### How to screen films with (110) faces for a target ionisation energy

This search goes through 13 films with (110) faces to find one with an ionisation energy of 6.83 eV, within 0.20 eV. The ionisation energy is calculated with r2SCAN in VASP 6.6.1, one candidate at a time.

Earlier calculations give the band gap of each candidate, listed in the table below.

| candidate | crystal structure | film | band gap (eV) |
|---|---|---|---|
| BeS(110) | zinc blende | 10.3 Å | 3.4 |
| TaC(110) | zinc blende | 6.8 Å | 0.3 |
| InAgSe2(110) | I-42d | 8.8 Å | 1.4 |
| ThCl4(110) | I4_1/amd | 9.0 Å | 4.1 |
| BeSe(110) | zinc blende | 7.3 Å | 3.2 |
| LiCl(110) | rock salt | 10.7 Å | 6.0 |
| SnS2(110) | I-42d | 11.7 Å | 1.9 |
| CdGeP2(110) | I-42d | 8.1 Å | 1.1 |
| MgSiAs2(110) | I-42d | 4.2 Å | 1.4 |
| SiGeO4(110) | C222_1 | 15.0 Å | 5.0 |
| GeO2(110) | rutile | 15.6 Å | 2.2 |
| C(110) | diamond | 3.8 Å, H-capped | 3.2 |
| Cd3SeS2(110) | Cmc2_1 | 6.3 Å | 2.3 |

For films with (110) faces, earlier results show a common pattern: when the band gap is larger, the ionisation energy is mostly higher as well. Let's use that to pick candidates.

As a first try, GeO2(110) gives 8.16 eV. Because the result is too high, we choose CdGeP2(110), whose band gap of 1.1 eV is smaller. Its result is 5.56 eV. Because the result is too low, we choose InAgSe2(110), whose band gap of 1.4 eV is larger. Its result is 5.89 eV. That falls short, so the next candidate is SnS2(110), with a larger band gap of 1.9 eV. Its result is 6.78 eV. That value is close enough to the target of 6.83 eV, and this crystal is the one the search was after. It took four runs.